**Choice of the biaxial strain in its plane for a prescribed minimum direct gap of GeSnBi4Te8 (single layer)**

Objective: the biaxial strain in its plane at which GeSnBi4Te8 (single layer) has a minimum direct gap of 1.214 eV, to within 0.006 eV. Method: HSE06@PBE as implemented in GPAW. All structures had been relaxed with r2SCAN prior to these calculations. Calculations are available only at the following settings: 0, +1.2, +2.4 and +3.6 %.

The first setting, 0 %, yields 1.286 eV.
With the first result, obtained at the end of the range, exceeding the target, the remaining candidates all lie on one side. +2.4 % follows and yields 1.216 eV.
This lies within the tolerance, and the search ends.